Finding the uniaxial strain along z at which Ge (diamond) reaches a target volume per atom

At what uniaxial strain along z does Ge (diamond) reach a volume per atom of 23.16 Å³, within 0.03 Å³? Calculations with r2SCAN in the unnamed plane-wave code can answer that, as follows. Of all the settings one might want, only 0, +0.5, +1, +1.5, +2, +2.5 and +3 % can actually be computed.

The first calculation is at 0 % and yields 22.84 Å³. The value so far is too low. Since stretching a crystal usually gives it more volume, the next setting to try is +0.5 %, which gives 22.95 Å³. A straight line through the last two runs reaches the target at about +1.45 %. The nearest available setting is +1.5 %, which gives 23.18 Å³. That falls within the tolerance around the target, which ends the search.